Find, with PBEsol in Quantum ESPRESSO, the biaxial strain in the (001) plane that gives KMgF3 (cubic perovskite) a mean nearest-neighbour distance of 2.1630 Å within 0.0008 Å. Runs can be made at 0, +1, +2 and +3 % only.

A first run at 0 % yields 2.1578 Å. The value is too low. Since stretching a crystal usually moves its atoms apart, the next setting is +1 %, which gives 2.1628 Å. This is within the tolerance of the target, so the search ends.